## A worked example: setting the density of LiOsO3 (R-3c) through the biaxial strain in the (0001) plane

Our question concerns LiOsO3 (R-3c): for which biaxial strain in the (0001) plane is its density equal to 8.26 g/cm³, within a tolerance of 0.01 g/cm³? We answer it by calculation, using SIESTA 5.4.2 with PBEsol. In the present case, a calculation can be run at -1.5, -0.75, 0, +0.75 and +1.5 % only.

We begin at -1.5 % and obtain 8.44 g/cm³. The current value is too high. From physics we expect the following: stretching a crystal usually lowers its density. Following this, we continue with 0 % and obtain 8.35 g/cm³. The last two runs define a straight line, which crosses the target at approximately +1.50 %. At the nearest available setting, +1.5 %, we obtain 8.26 g/cm³. This lies within the tolerance, and we stop the search at this point.